Finding the pressure that gives ZrO2 (fluorite) the wanted density

Using PBEsol in ABINIT 10.8.3, we look for the pressure at which the density of ZrO2 (fluorite) equals 6.51 g/cm³ to within 0.01 g/cm³. Keep in mind that calculations are available only at 0, 2.5, 5, 7.5 and 10 GPa, so the answer has to be one of these settings.

Starting at 7.5 GPa, we find 6.49 g/cm³. So far the result is too low. Recall that pressure raises the density. Following that, we try 10 GPa next and obtain 6.54 g/cm³. Between 7.5 GPa and 10 GPa there is no further setting to try, and neither of them is within the tolerance of the target, which lies between their results. The best we can report is 7.5 GPa, giving 6.49 g/cm³. If we draw a straight line between the two results, it crosses 6.51 g/cm³ near 8.5 GPa.